We looked for the biaxial strain in the (001) plane that brings the band gap of Be2Cd3Se4S (I-4m2) to 0.98 eV (tolerance 0.01 eV), calculating with PBEsol in Quantum ESPRESSO 7.5. Calculations can only be run at the following settings: -3, -1.5, 0, +1.5 and +3 %.

At −3 % the result is 0.80 eV. Starting from an extreme setting gave a value below the target. That leaves only the settings on one side, and −1.5 % comes next, at 0.87 eV. From the last two runs, a linear estimate gives roughly +0.9 %. The run at +1.5 %, the closest available, yields 0.98 eV. That is within the tolerance of the target, so the search stops here.